Finding the biaxial strain in the (010) plane for a target minimum direct gap in PbO (Pmn2_1)

The question is at which biaxial strain in the (010) plane the minimum direct gap of PbO (Pmn2_1) reaches 2.64 eV, within 0.01 eV. Calculations with HSE06@PBE in GPAW 26.7.0 answer it. Before these calculations, the structures were relaxed with another method. That method was rev-vdW-DF2. We can run calculations at the following settings only: -0.75, 0, +0.75 and +1.5 %.

The search starts at 0 %. The result is 2.67 eV.

The result is above the target. A single run gives no direction. So a second run follows at -0.75 %, and it gives 2.64 eV.

This is within the tolerance of the target. The search stops here.